We sought the biaxial strain in the (001) plane at which the mean nearest-neighbour distance of Zn3CdTe4 (Cm) reaches 2.6492 Å, within 0.0010 Å, using Stillinger-Weber calculations in LAMMPS 22 Jul 2025. Runs are available at -2.25, -1.5, -0.75 and 0 % and at no other settings.

We began at 0 %, which yields 2.6577 Å.

Because stretching a crystal usually moves its atoms apart, a result that is too high points towards -0.75 %. The calculation at that setting gives 2.6498 Å.

The search therefore ends at -0.75 %, with 2.6498 Å, after two runs.